InSe (P6_3/mmc), density. Want 5.52 g/cm³, within 0.01 g/cm³. Will scan biaxial strain in the (0001) plane. r2SCAN+D4 calculations in VASP. Settings are limited to -2, -1, 0 and +1 %. Other values cannot be run.

Started at 0 %. Result: 5.37 g/cm³.

So far the value is too low. We know that stretching a crystal usually lowers its density. That points to -2 %, which gives 5.52 g/cm³.

The result is within the tolerance. The search is finished after two runs.